At which shear strain between [1-100] and [0001] does LaAuPb (P6_3mc) reach a mean nearest-neighbour distance of 3.006 Å, within 0.001 Å? Runs with MACE-MPA-0 in MACE answer this. Runs are possible only at 0, +0.75, +1.5 and +2.25 %.

The starting run, at 0 %, yields 3.010 Å. Run one sat at the edge of the available settings and came out too high. With one side left to search, +1.5 % is next. Result: 3.001 Å. The last two runs put the target at about +0.67 % on a straight line. The closest setting, +0.75 %, gives 3.006 Å. That meets the target of 3.006 Å within tolerance. Search closed after three runs.